The aim is to find, among 12 crystals that contain germanium, one with a maximum zone-centre phonon frequency without LO shift of 951.8 cm⁻¹, within 20.0 cm⁻¹. We calculate the maximum zone-centre phonon frequency without LO shift for one candidate at a time with SevenNet-l3i5 in SevenNet.

Here is the mean nearest-neighbour distance for each candidate, taken from earlier calculations.

```
candidate,mean nearest-neighbour distance (Å)
Si3GeSn2N8 (Pm),1.8046
LaGaGe (I4_1md),2.7653
Ru4Si3Ge (R3),2.4056
TaWSi3Ge (Amm2),2.6821
SiGe5N8 (R-3m),1.9295
CoNiRuGe6 (P3m1),2.4490
PdPtSiGe (Pmn2_1),2.4823
Pd2SiGe (Pmn2_1),2.5080
ZnGe2O5 (Cmcm),1.8836
Hf2GePbO6 (P4/mmm),2.2204
Sr2TiGeO6 (Fm-3m),2.0924
Si2Ge3Sn2C (Cmm2),2.2671
```

In earlier results for crystals that contain germanium, the ones with a larger mean nearest-neighbour distance have mostly had a lower maximum zone-centre phonon frequency without LO shift. We use this to pick the next candidate. A first calculation for Ru4Si3Ge gives a maximum zone-centre phonon frequency without LO shift of 416.4 cm⁻¹. Since that is too low, we pick Si3GeSn2N8, whose mean nearest-neighbour distance is smaller at 1.8046 Å. Its result is 954.9 cm⁻¹. So this is the crystal we were looking for.